Goal: an effective hole mass of 0.226 mₑ, within 0.020 mₑ. Candidates: 14 crystals of space group Cm. Method: r2SCAN in VASP, one candidate per run. All structures had been relaxed with PBE+D3(BJ) first. That is a different method from the one used here. Earlier calculations provide the band gap. The table shows it for each candidate.

\begin{tabular}{lr}
\hline
candidate & band gap (eV) \\
\hline
Bi2Sb2Te3S3 & 0.4 \\
WMoSe2S2 & 0.9 \\
In2TeSe & 0.6 \\
ZrHf2Se3S3 & 0.8 \\
Hf5Se4S6 & 0.8 \\
Sn3Se4S2 & 0.8 \\
Bi2Sb2Se3S3 & 0.7 \\
Hf3Se2S4 & 1.0 \\
WMoO4 & 0.9 \\
W3MoSe2S6 & 0.9 \\
Zr2Hf2Se3S5 & 0.7 \\
AsPI4N2 & 1.5 \\
Sb4Te3S3 & 0.4 \\
GaB3AsN3 & 0.6 \\
\hline
\end{tabular}

We choose by band gap. For crystals of space group Cm, a larger band gap has mostly gone with a larger effective hole mass.

1. We begin with Zr2Hf2Se3S5 and get 0.463 mₑ.
2. That is too high. So a crystal with a smaller band gap is next: Bi2Sb2Te3S3, with 0.4 eV. It gives 0.240 mₑ.

The result meets 0.226 mₑ. This is the crystal we sought, found after two runs.